**Finding the right biaxial strain in the (010) plane for a target strain normal to the plane in BaAg2GeSe3S (Cm)**

At which biaxial strain in the (010) plane does the strain normal to the plane of BaAg2GeSe3S (Cm) come to -0.65 %, within 0.10 %? I tried to answer this with PBEsol calculations in VASP 6.6.1. The settings available to me were limited to -1.5, -0.75, +0.75 and +1.5 %.

I started at -0.75 % and got 0.62 %.

So far the value was too high. It is well established that a crystal that is stretched in a plane usually gets thinner across it, so the next setting to try was +0.75 %, and it gave -0.60 %.

Since this is within the tolerance, there was no need for another run.